# Target volume per atom for SnC (zinc blende) and the share of C replaced by Ge that gets there

This search looks for the share of C replaced by Ge giving SnC (zinc blende) a volume per atom of 28.199 Å³, with a tolerance of 0.600 Å³. Each run is a PBEsol calculation in Quantum ESPRESSO. Runs can only be done at 0, 25, 50, 75 and 100 %. Nothing in between is available.

The first run, at 75 %, gives 24.935 Å³.

The value is below the target. With only one point the direction is unknown, so we try 25 %, which gives 18.663 Å³.

Moving that way took us away from the target. At 100 %, on the other side, the result is 28.545 Å³.

That is near enough to 28.199 Å³. Search finished after three runs.